Question: which of 13 crystals of four elements reaches a formation energy of −0.481 eV/atom, within 0.100 eV/atom? I compute candidates one by one using r2SCAN in the unnamed plane-wave code.

I start from the volumes per atom of the candidates, which earlier calculations provide:

| candidate | structure | volume per atom (Å³) |
|---|---|---|
| Al2Ga3InSb6 | Cm | 30.052 |
| AlIn4Sb3As2 | R3m | 31.330 |
| TaSi2Ge2C | P3m1 | 16.817 |
| ZnCu2GeSe4 | I-42m | 21.770 |
| Al2In2S5O | C2 | 17.941 |
| HfTa2Nb2C5 | Imm2 | 11.411 |
| AlGaIn3Sb5 | R3m | 32.763 |
| ZrHfTi2O8 | C2/m | 10.289 |
| VMo4Si2Ge | I4/mcm | 14.210 |
| Ti6AlSnC2 | Fm-3m | 14.796 |
| CsLiTa2O6 | Fm-3m | 13.070 |
| YAl3In2N6 | P3m1 | 10.751 |
| ZrWSiN | R3m | 14.252 |

Within crystals of four elements, earlier results link a larger volume per atom to a higher formation energy in most cases. I let this steer the search.

Starting with AlGaIn3Sb5, I obtain −0.226 eV/atom. The result is above the target. Next is AlIn4Sb3As2, whose volume per atom is smaller at 31.330 Å³. It gives −0.281 eV/atom. Above the target, so the next candidate should have a smaller volume per atom. Al2Ga3InSb6, at 30.052 Å³, gives −0.239 eV/atom. Against the rule of thumb, Al2Ga3InSb6 moved the value away from the target. The volume per atom does not decide everything. To bring the value down, a crystal with a smaller volume per atom is needed. ZnCu2GeSe4, with 21.770 Å³, gives −0.433 eV/atom. The result is close enough to −0.481 eV/atom. I take this crystal as the answer.